In this example, the question is which of 12 point defects in crystals that contain tungsten has a change in volume per atom of −1.19 %, within 0.08 %. We calculate the change in volume per atom for one candidate at a time, using rVV10 in the unnamed plane-wave code. Here is the distance to the site's neighbours of every candidate, taken from earlier calculations:

```
candidate   crystal structure                      defect  mean distance to neighbours (Å)
NbWTeSe3                 P3m1                    11.1% Bi                           3.0913
W4Se7S                     Pm   P-doped, cell of 24 atoms                           2.4293
HfWTe2S2                 P3m1  Bi-doped, cell of 24 atoms                           2.9419
WMoSe4                  P-6m2  As-doped, cell of 24 atoms                           2.5808
W2Mo2TeSe7                 Cm  Bi-doped, cell of 48 atoms                           2.9264
WMo3S8                  P-6m2   O-doped, cell of 36 atoms                           2.1049
WMo3Te6Se2               P3m1  Fe-doped, cell of 48 atoms                           2.6330
W3MoTe8                 P-6m2                    4.17% As                           2.5654
WMo2Te4Se2               P3m1   P-doped, cell of 63 atoms                           2.4055
W3MoTeSe7                  Cm  In-doped, cell of 24 atoms                           2.8002
W4Te7Se                    Cm   I-doped, cell of 24 atoms                           2.8085
W2TeSe3                  Imm2  Ta-doped, cell of 24 atoms                           2.6126
```

Earlier results for point defects in crystals that contain tungsten show that those with a larger distance to the site's neighbours mostly have a larger change in volume per atom. We can use this to guide the choice.

The first candidate is P-doped WMo2Te4Se2, and its change in volume per atom comes out as −0.51 %. That is too high, so next is a crystal with a smaller distance to the site's neighbours: O-doped WMo3S8, at 2.1049 Å. It gives −1.18 %. This is the crystal we were looking for, so the search is finished.